We search 11 crystals that contain nitrogen for one with a minimum direct gap of 3.44 eV, allowing 0.09 eV either way. Each candidate is calculated on its own, with PBEsol in SIESTA 5.4.2. Keep in mind that the structures were first relaxed with LDA, and only then were the values calculated with another method.

Before we start, the table shows the known mean atomic mass of every candidate.

| candidate | structure | mean atomic mass (u) |
|---|---|---|
| In5BN6 | P31m | 55.75 |
| AlGa4InN6 | Cm | 42.06 |
| HfSi2GeSn2N8 | Pm | 46.91 |
| Zr3Si3N8 | R3 | 33.57 |
| Y6ScInN8 | C2/m | 50.33 |
| Hf3Si3N8 | R3 | 52.27 |
| Sc3AlInN5 | R3m | 34.67 |
| InBN2 | P3m1 | 38.41 |
| GaInN2 | P3m1 | 53.14 |
| ScInN2 | P3m1 | 46.95 |
| Si3Ge3N8 | R3 | 29.59 |

Earlier results for crystals that contain nitrogen show that those with a higher mean atomic mass mostly have a smaller minimum direct gap. We use this to guide our choice.

The first candidate is Zr3Si3N8, which gives 2.40 eV. That is too low, so next we try a crystal with a lower mean atomic mass: Si3Ge3N8, whose mean atomic mass is 29.59 u. It gives 3.39 eV. This is the one we were after, with the target of 3.44 eV met, and the search ends after two runs.